Searching among crystals of space group Pm-3m that contain fluorine for a set value of longitudinal speed of sound

The goal is to find, among 9 crystals of space group Pm-3m that contain fluorine, a crystal with a longitudinal speed of sound of 4.2 km/s. A deviation of 0.1 km/s is accepted. The longitudinal speed of sound of each candidate is computed separately with PBEsol in Quantum ESPRESSO 7.5. Each candidate's mean atomic mass is already known. The table below shows these values.

| candidate | mean atomic mass (u) |
|---|---|
| Rb4Cl3F | 58.40 |
| K3TeF | 52.78 |
| Sn3PbF8 | 59.61 |
| Na4Cl3F | 27.16 |
| BaCd3F8 | 52.21 |
| BaPb3F8 | 75.91 |
| Na4ClF3 | 23.05 |
| K3NaF4 | 27.03 |
| SnPb3F8 | 74.36 |

For crystals of space group Pm-3m that contain fluorine, earlier results link the mean atomic mass and the longitudinal speed of sound. Where the mean atomic mass is higher, the longitudinal speed of sound is mostly lower. This guides the selection. Candidate one is BaPb3F8. Its calculated longitudinal speed of sound is 3.8 km/s. The value is below the target. The next candidate needs a lower mean atomic mass. Sn3PbF8 has 59.61 u and gives 4.2 km/s. This matches the target of 4.2 km/s within the tolerance. It is the crystal that was sought.